Target: a Fermi velocity of 14.260 ×10⁵ m/s, within 0.400 ×10⁵ m/s. Candidates: 10 crystals of space group Cmmm. Method: LDA in CP2K 2026.2, one calculation at a time.

From earlier calculations, the volume per atom is known for every candidate. It is listed below.

| candidate | volume per atom (Å³) |
|---|---|
| TiAl3 | 15.333 |
| AlGe | 17.042 |
| ZnAl | 15.375 |
| AlIn | 21.084 |
| ZrTi2N | 14.308 |
| FeCo | 10.645 |
| Al3Cu | 14.200 |
| ZrTi2O | 13.984 |
| TiMo | 15.013 |
| CaGe2 | 22.218 |

In crystals of space group Cmmm, the Fermi velocity is mostly higher where the volume per atom is larger. Earlier results show this, and we use it to choose. First candidate: Al3Cu, giving 10.481 ×10⁵ m/s. The value falls short. The choice moves to a larger volume per atom: AlGe, at 17.042 Å³. It gives 13.998 ×10⁵ m/s. This crystal matches the target 14.260 ×10⁵ m/s. The search stops after two runs.